## Searching crystals that contain zinc for a target band gap

We look for a crystal among 9 crystals that contain zinc whose band gap is 1.1 eV, to within 0.1 eV. Candidates are calculated one by one with PBE in Quantum ESPRESSO 7.5.

Each candidate's mean atomic mass is known in advance and appears in the table below.

```
candidate   structure  mean atomic mass (u)
MgZn2Hg2O5       C2/m                    64
BaZnNF         P4/nmm                    59
MgZnTe2        Pmc2_1                    86
MnZn3        P6_3/mmc                    63
MgZnCd2O4        P3m1                    47
CdZnS2            R3m                    60
ZnH2SeO5         C2/c                    25
ZnSn2S3         P-3m1                    66
ZnCr2Te4       spinel                    97
```

We rely on a trend seen in earlier results for crystals that contain zinc. Those with a higher mean atomic mass mostly have a smaller band gap. Starting with ZnCr2Te4, we obtain 0.0 eV. Too low. Moving to a lower mean atomic mass, the search takes MgZn2Hg2O5, at 64 u, which returns 0.0 eV. Since the value falls short of the target, MgZnCd2O4 was taken next because of its lower mean atomic mass of 47 u. The result is 0.4 eV. The value lies below the target. The next candidate, ZnH2SeO5, has a lower mean atomic mass of 25 u and yields 2.8 eV. No candidate was found. Going by the results collected and the rule used to choose candidates, a crystal that meets the target would have a mean atomic mass between 25 u and 47 u. None of the candidates still untried falls there. The best result, 0.4 eV, belongs to MgZnCd2O4.